# The shear modulus across crystals of space group Immm and the search for a target value

We search 9 crystals of space group Immm for one with a shear modulus of 25.9 GPa to within 5.0 GPa. Candidates are calculated one after another using PBEsol in VASP.

The table below lists the volume per atom of the candidates, as obtained in earlier calculations.

```
candidate  volume per atom (Å³)
Al8Ru3Os                   13.7
TiSi2SnO8                   9.5
Sc3Al2N5                   10.1
Al2Cd                      18.3
GaIn2N3                    11.6
SiGe3O8                     9.0
Cu2Ru                      12.2
Cs3BrCl2                   42.9
HfSiGe2O8                   9.8
```

In crystals of space group Immm, as earlier results show, those with a larger volume per atom mostly have a lower shear modulus. The search is directed accordingly.

Starting with Al8Ru3Os, we obtain a shear modulus of 134.7 GPa. Since the result is too high, the next candidate should have a larger volume per atom. We choose Cs3BrCl2, with 42.9 Å³, and obtain 6.3 GPa. The result lies below the target. Moving to a smaller volume per atom, we calculate Al2Cd (volume per atom 18.3 Å³) and find 15.2 GPa. The search ends here without a match for the target of 25.9 GPa. The results obtained so far, read alongside the guiding rule, indicate that the wanted crystal should have a volume per atom between 13.7 Å³ and 18.3 Å³. No candidate that remains untried has a volume per atom in this interval. Of the crystals computed, Al2Cd came closest, with a value of 15.2 GPa.